**Tuning the minimum direct gap of Rb2Se (antifluorite) by adjusting the pressure**

The question here is at which pressure the minimum direct gap of Rb2Se (antifluorite) reaches 2.248 eV, within 0.020 eV. We answer it with PBEsol calculations in Quantum ESPRESSO. Only the settings 0, 0.5, 1 and 2 GPa were available for the runs.

The initial setting is 0 GPa, and it gives 2.172 eV. The starting setting was at one end of the range, and the value it produced is too low. This leaves only settings on one side to try. We therefore continue with 1 GPa, which yields 2.345 eV. From a straight line through the latest two values, the target falls at roughly 0.44 GPa. Running the nearest setting, 0.5 GPa, gives 2.262 eV. This lies within the tolerance, which completes the search.